### Finding the pressure that gives Al3Ni2Cu3 (P4mm) a wanted density

Here we search for the pressure that gives Al3Ni2Cu3 (P4mm) a density of 7.174 g/cm³, within 0.030 g/cm³, using PBEsol in VASP. The choice is limited to 0, 5, 10 and 15 GPa, the only settings at which runs can be made.

We start at 5 GPa and get 6.806 g/cm³.

The current value is too low. Since pressure raises the density, we choose 15 GPa, and the result is 7.175 g/cm³.

This meets the target within the tolerance, and the search ends.

Between the runs, exactly 7.174 g/cm³ would lie at about 14.97 GPa, by interpolation.